Which of 12 crystals of space group R3m reaches a minimum direct gap of 0.5 eV within 0.1 eV? I address this with MS2 calculations in VASP, one candidate after another. The geometries come from an earlier relaxation with PBEsol, not from the method used for the properties. Each candidate's mean atomic mass is known in advance, as listed in the following table.

```
candidate   mean atomic mass (u)
LiCd5O3F5                   50.9
SrCdNF                      58.3
GePb4Te4Se                 149.1
InAlSb2                     96.3
MgAlGaO4                    26.4
InGaZnO4                    44.8
GaAlP2                      39.7
Cu4PbP10                    51.4
BaSrNF                      64.5
YAgSeO                      72.9
BaCaTi2O6                   36.9
Al2GaInP4                   45.3
```

Among crystals of space group R3m, a higher mean atomic mass has mostly gone with a smaller minimum direct gap in earlier results, and I rely on this to choose among the candidates.

BaSrNF is calculated first and gives 1.7 eV.

The result exceeds the target. I therefore choose InAlSb2, whose mean atomic mass is higher at 96.3 u, and obtain 0.9 eV.

With the result above the target, I move to GePb4Te4Se, whose mean atomic mass of 149.1 u is higher. The calculation gives 0.5 eV.

This crystal is the one sought, as its value is close enough to 0.5 eV to meet the tolerance.